Screening crystals of space group Cm that contain arsenic by their Young's modulus

This search asks which of 11 crystals of space group Cm that contain arsenic reaches a Young's modulus of 91 GPa, within 2 GPa. We use PET-OMat-S+D3(BJ) in UPET and calculate one candidate at a time. The following table gives, for each candidate, the formation energy found in earlier calculations.

```
candidate      formation energy (eV/atom)
Al3In3Bi3As2P                      -0.024
Ga2AsP                             -0.343
AlGa4As5                           -0.314
In2AsP                             -0.173
Al2AsP                             -0.491
Al6SbAs3P2                         -0.381
In5As4P                            -0.168
Si2AsP                             -0.087
Al2Ga5InAs8                        -0.290
Al4GaSb4As                         -0.121
Al3Ga3Sb2As4                       -0.241
```

For crystals of space group Cm that contain arsenic, earlier results show that the formation energy and the Young's modulus mostly move in opposite directions, so that a higher formation energy goes with a lower Young's modulus. We used this trend to pick the next candidate. Our first choice is Al2AsP, with a calculated Young's modulus of 109 GPa. Since we are above the target, we look for a higher formation energy. For Ga2AsP it is -0.343 eV/atom, and the result is 110 GPa. The result for Ga2AsP moved away from the target, against the rule of thumb. So the formation energy is not all that counts, and we continue the search. We need to bring the value down, so the next crystal should have a higher formation energy. We pick In2AsP (-0.173 eV/atom) and get 72 GPa. The last two results define a straight line, which meets the target at a formation energy of about -0.258 eV/atom. Of the remaining candidates, Al3Ga3Sb2As4 with -0.241 eV/atom is nearest to this, and it gives 91 GPa. With this result the crystal meets the requirement, and the search stops.